# Al2Pt (Fm-3m): energy above the undeformed crystal against shear strain ε_xy

Target: energy above the undeformed crystal of Al2Pt (Fm-3m) at 2.8 meV/atom ± 0.2 meV/atom. Variable: shear strain ε_xy. Method PBE, program unnamed. Runs are available only at +0.29, +0.57, +0.86, +1.14, +1.43, +1.71 and +2 %.

At +2 %: 4.0 meV/atom.

Because the energy rises as the crystal is deformed further, a value that is too high calls for a step toward +1.71 %. Run at +1.71 %: 2.9 meV/atom. This is within the tolerance around the target of 2.8 meV/atom, so the search ends here after two runs.